Selection of crystals that contain niobium with a given formation energy

This section looks for a formation energy of −2.50 eV/atom, to within 0.10 eV/atom, among 9 crystals that contain niobium. The formation energy of each candidate is computed separately with SevenNet-l3i5 in SevenNet 0.13.0. The following table gives each candidate with its mean nearest-neighbour distance, taken from earlier calculations.

| candidate | structure | mean nearest-neighbour distance (Å) |
|---|---|---|
| Nb2Se5 | I4/mmm | 2.497 |
| Ca3Nb2SnO9 | P-3m1 | 2.114 |
| HfTiNb3Ru5 | Pm | 2.695 |
| ZrNbCN | R3m | 2.261 |
| HfTiTaNbO8 | Cmm2 | 2.025 |
| Zr4NbO10 | Immm | 2.210 |
| LaNbSiGeO8 | I-4m2 | 1.799 |
| HfNbN2 | P-6m2 | 2.245 |
| NbBiSb2O10 | Pm | 1.974 |

For crystals that contain niobium, earlier results indicate that the formation energy is mostly higher where the mean nearest-neighbour distance is larger. The choice of candidates follows this. We start with HfNbN2, which gives −1.45 eV/atom. Above the target, the search moves to a smaller mean nearest-neighbour distance and takes NbBiSb2O10 (1.974 Å). This gives −1.35 eV/atom. NbBiSb2O10 does not follow the expected trend: its result moved away from the target. Other factors besides the mean nearest-neighbour distance matter, and further candidates are calculated. Being above the target, this calls for a smaller mean nearest-neighbour distance. LaNbSiGeO8, at 1.799 Å, gives −2.49 eV/atom. This result lies within the tolerance, so this crystal is the one looked for.